### Searching among crystals of space group P6/mmm for a target maximum zone-centre phonon frequency without LO shift

We have 8 crystals of space group P6/mmm and want one with a maximum zone-centre phonon frequency without LO shift of 85.1 cm⁻¹, give or take 3.0 cm⁻¹. The maximum zone-centre phonon frequency without LO shift is calculated with r2SCAN, using GPAW, for one crystal at a time.

From earlier calculations we already know the volume per atom of every candidate. These values are collected in the following table.

```
candidate  volume per atom (Å³)
NbB2                      9.219
LaHg2                    26.762
LaCu2                    20.732
LiAu2                    17.748
LaAu2                    24.514
BaSn5                    30.412
LaAg2                    24.772
LaPb2                    31.793
```

Earlier results for crystals of space group P6/mmm suggest a trend: a larger volume per atom usually comes with a lower maximum zone-centre phonon frequency without LO shift. The choice of candidates follows this trend.

We begin with NbB2, which gives 800.0 cm⁻¹. To bring the result down, we pick a crystal with a larger volume per atom, namely LaPb2 at 31.793 Å³. The calculation gives 85.8 cm⁻¹. That is within the tolerance, so this crystal is the one we wanted.